Among 11 crystals of space group I-42d that contain sulfur, one with an elastic constant C13 of 65.43 GPa (tolerance 1.00 GPa) is wanted. Candidates are calculated singly with PBEsol in the unnamed code. For each candidate, the formation energy is already known from previous calculations:

| candidate | formation energy (eV/atom) |
|---|---|
| AgGaS2 | -0.531 |
| NaGaS2 | -0.974 |
| Ga2SiS | -0.271 |
| Hg2SeS | -0.203 |
| LiYS2 | -1.658 |
| NaInS2 | -0.873 |
| ZnBeS2 | -0.962 |
| LiInS2 | -0.956 |
| NaAlS2 | -1.222 |
| CuInS2 | -0.520 |
| MgHgS2 | -0.805 |

The choice of candidate follows a trend seen in earlier results for crystals of space group I-42d that contain sulfur: a higher formation energy mostly comes with a higher elastic constant C13.

First, MgHgS2 is calculated, giving an elastic constant C13 of 52.74 GPa.

The result is below the target. We move to a higher formation energy and try CuInS2 (-0.520 eV/atom), which gives 66.05 GPa.

The search therefore ends here, with this crystal as the one sought.